Calculations with PBEsol in the unnamed code are used to find the pressure at which TaB2 (P6/mmm) has a c-axis product of resistivity and mean free path of 5.523 ×10⁻¹⁶ Ω m², to within 0.010 ×10⁻¹⁶ Ω m². Calculations are available for 0, 2, 4 and 8 GPa only.

A first run at 0 GPa gives 5.560 ×10⁻¹⁶ Ω m². The first run was made at the extreme setting and gave a value that is too high, so only settings on one side remain. The next run, at 4 GPa, gives 5.412 ×10⁻¹⁶ Ω m². Since the target is bracketed by the runs at 0 GPa and 4 GPa, the next run is made at 2 GPa, between the two. It yields 5.529 ×10⁻¹⁶ Ω m². With this, the tolerance is satisfied. In total, three runs were made. An interpolation between the runs gives about 2.10 GPa as the setting for exactly 5.523 ×10⁻¹⁶ Ω m².